### Finding the biaxial strain in the (0001) plane that gives BaSrPt10 (P6/mmm) its wanted volume per atom

For BaSrPt10 (P6/mmm), we search for the biaxial strain in the (0001) plane that brings the volume per atom to 18.89 Å³, within 0.05 Å³. Each run uses PBE in Quantum ESPRESSO. The available runs use -2, -1, 0, +1 and +2 %, and nothing lies in between.

The search begins at 0 %, which gives 19.40 Å³. At this point the value is too high. The next run uses −1 %, because stretching a crystal usually gives it more volume, and it gives 19.16 Å³.

A linear estimate gives about −2.1 %. Since −2 % is the nearest available setting, we run it and get 18.92 Å³. This lies within the tolerance, so the search stops after three runs.